CdF2 (fluorite): the thickness of a film with (111) faces for a given band gap

This search looks for the thickness of a film with (111) faces that gives CdF2 (fluorite) a band gap of 3.095 eV ± 0.005 eV. The runs are made with PBE in VASP 6.6.1. Runs are possible only at 9.5, 12.7, 15.8 and 19 Å.

The search starts at 15.8 Å. The result is 3.007 eV.

The result is too low, and one run cannot show the direction. So the next run is at 9.5 Å, which gives 3.093 eV. This meets the target of 3.095 eV. The search took two runs.